PBEsol calculations in VASP, one candidate at a time, are used to find which of 11 crystals of two elements has a refractive index of 2.298 to within 0.030. The candidates and their minimum direct gaps, as found in earlier calculations, are as follows.

```
candidate	structure	minimum direct gap (eV)
Rb2Se	antifluorite	2.2
TiO2	P4_2/nmc	2.4
Li3P	P6/mmm	1.5
KF	rock salt	6.1
Lu2O3	P6/mmm	2.3
SnO2	C222_1	2.2
CaS	rock salt	3.0
GeO2	P6_322	3.4
GaN	zinc blende	1.7
LiCl	CsCl type	5.0
ScCl3	P6_3/m	3.1
```

The choice of candidates follows a trend seen earlier for crystals of two elements. Those with a larger minimum direct gap mostly have a lower refractive index.

Lu2O3 is calculated first and gives 1.852. The result is too low. Moving to a smaller minimum direct gap, Li3P at 1.5 eV gives 2.306. This crystal meets the target within the tolerance. The search stops here.